For Ga3InTe4 (P3m1), the strain along [1-100] under uniaxial stress is to be found at which the uniaxial stress equals 0.626 GPa within 0.100 GPa. Runs are made with PBE+D3(BJ) in GPAW. Only the settings -2, -1, +1 and +2 % can be used for runs.

Starting at -1 %, the calculation yields -0.600 GPa. A value that is too low has been obtained up to this point. Given that more stretching needs more tensile stress, the next run is made at +2 %. The result is 1.141 GPa.

A linear estimate from the last two results places the target near +1.1 %. The closest setting available is +1 %, which yields 0.582 GPa. Agreement with the target within the tolerance is reached, and the search is closed, three runs having been made.